## Screening of crystals of space group R3m that contain phosphorus for a given minimum direct gap

Which of 11 crystals of space group R3m that contain phosphorus has a minimum direct gap of 1.54 eV, within 0.09 eV? Minimum direct gap is calculated for one candidate at a time with LAK in VASP. Mean atomic mass of the candidates, known in advance:

| candidate | mean atomic mass (u) |
|---|---|
| GaAlP2 | 39.7 |
| Al3Ga2As2P3 | 46.3 |
| InBP2 | 46.9 |
| HfZnP2 | 76.5 |
| Ga2AsP | 61.3 |
| In2AsP | 83.9 |
| In4As3P | 89.4 |
| Al2SbP | 51.7 |
| B2SbP | 43.6 |
| NaPCO | 20.5 |
| Al2AsP | 40.0 |

Trend used for selection, valid for crystals of space group R3m that contain phosphorus: a higher mean atomic mass usually goes with a smaller minimum direct gap, according to earlier results.

For In4As3P, the first candidate, the calculation gives 0.44 eV. This is too low, so a crystal with a lower mean atomic mass is next: Ga2AsP, with 61.3 u. It gives 1.59 eV. Search complete: this crystal meets 1.54 eV.